The search concerns 11 crystals with the spinel structure. The aim is to find one with a mean nearest-neighbour distance of 1.993 Å ± 0.030 Å, calculating the candidates one at a time with r2SCAN in VASP. Listed below is the mean atomic mass, already available, for each candidate.

```
candidate	mean atomic mass (u)
LiNb2O4	36.68
Cr2CdSe4	76.04
ZnIn2Se4	87.27
MnCr2S4	41.02
Ag2MoO4	53.67
HfGe2N4	54.25
MgNi2O4	29.38
MgCr2S4	36.65
In2NiO4	50.33
Si2GeN4	26.40
TiCu2O4	34.14
```

Among crystals with the spinel structure, a higher mean atomic mass has mostly gone with a larger mean nearest-neighbour distance in earlier results. The choice of candidates follows this.

Starting with In2NiO4, the result is 2.056 Å.

This is too high, so a crystal with a lower mean atomic mass is next: LiNb2O4, with 36.68 u. It gives 1.970 Å.

This crystal fulfils the condition. The search ends after two runs.